Calculations with r2SCAN in the unnamed code serve to determine the share of Mo replaced by Pb at which WMo2 (C2/m) reaches a distance to the site's neighbours of 2.8531 Å, within 0.0060 Å. Calculations can be carried out only at the following settings: 0, 4.17, 6.25 and 25 %.

A first run at 6.25 % yields 2.8308 Å. Since the value is too low and a single run gives no direction, a second run follows at 25 %, giving 2.8514 Å. This meets the target of 2.8531 Å within the tolerance, and no further runs are needed after two runs.